Dependence of the maximum zone-centre phonon frequency without LO shift of SiGe2 (Imm2) on pressure

Using PBEsol in VASP, we search for the pressure at which SiGe2 (Imm2) has a maximum zone-centre phonon frequency without LO shift of 423.39 cm⁻¹, to within 2.00 cm⁻¹. Calculations are available only at 0, 2, 4 and 8 GPa.

We begin at 0 GPa, which gives 401.95 cm⁻¹. Starting from an extreme setting, the first run fell short of the target. With one side of the range excluded, 4 GPa was chosen next and gave 423.24 cm⁻¹. This result lies within the tolerance, which ends the search after two runs.